**Matching a wanted maximum zone-centre phonon frequency without LO shift within crystals of space group P4/m**

Which of 12 crystals of space group P4/m has a maximum zone-centre phonon frequency without LO shift of 387 cm⁻¹, within 30 cm⁻¹? The maximum zone-centre phonon frequency without LO shift is calculated with PET-OMat-S in UPET, one candidate at a time.

For each candidate, the volume per atom is known from earlier work. The table collects these results.

```
candidate  volume per atom (Å³)
Li4GaNi5                  11.18
Al5Rh4Ru                  13.47
Ga3Mo2                    15.54
Fe5Co4Pd                  12.00
Li2TaSbO6                 11.53
Li2TaPO6                   9.69
Ta2Ga3                    16.50
HfTi5Sn4                  20.03
Li2TaAsO6                 10.51
Al5Rh4Ir                  13.55
Cs2SnPbI6                 49.75
Cs2CdSnI6                 46.25
```

In earlier results for crystals of space group P4/m, the volume per atom and the maximum zone-centre phonon frequency without LO shift mostly move in opposite directions. A larger volume per atom thus points to a lower maximum zone-centre phonon frequency without LO shift. This guides the choice.

Li2TaPO6 is calculated first. It gives 925 cm⁻¹.

Too high. The next candidate should have a larger volume per atom. Cs2CdSnI6, at 46.25 Å³, gives 108 cm⁻¹.

This is too low. So a crystal with a smaller volume per atom is next: HfTi5Sn4, with a volume per atom of 20.03 Å³. It gives 265 cm⁻¹.

The result is too low. We turn to a smaller volume per atom and choose Al5Rh4Ir (13.55 Å³). It yields 366 cm⁻¹.

This crystal meets the target of 387 cm⁻¹. No more candidates need testing.